### Identifying, among films with (001) faces, a crystal with a given surface energy

Which of 11 films with (001) faces comes to a surface energy of 1.79 J/m², within 0.08 J/m², was determined through successive PBEsol calculations in GPAW 26.7.0, one candidate per run.

The mean nearest-neighbour distance of each candidate is known from earlier calculations and is listed in the following table.

```
candidate     crystal structure    film  mean nearest-neighbour distance (Å)
MoSi(001)                 P2_13   4.8 Å                                2.454
Zn2C(001)              P4_2/mnm   4.9 Å                                1.919
W2Mo(001)                I4/mmm  18.9 Å                                2.684
MgTa2O6(001)           P4_2/mnm   9.2 Å                                1.888
BaPb(001)                  Cmcm   7.2 Å                                3.318
Ba5P4(001)                 Pnma   8.4 Å                                2.917
CuAg(001)                P4/nmm  21.5 Å                                2.580
NaBr(001)             rock salt  11.8 Å                                2.934
AuSn4(001)                 Ccce   6.4 Å                                2.700
GaPd2(001)                 Pnma   3.9 Å                                2.504
FeSi(001)                 P2_13   4.4 Å                                2.292
```

Among films with (001) faces, a larger mean nearest-neighbour distance has in earlier results mostly gone with a lower surface energy, which served as a guide in choosing the next candidate.

The initial candidate, FeSi(001), has a calculated surface energy of 2.50 J/m². Since the value exceeds the target, the next candidate is GaPd2(001), whose mean nearest-neighbour distance is larger at 2.504 Å. Its result is 1.73 J/m². Its result meets the target of 1.79 J/m² within the tolerance, which identifies it as the crystal sought.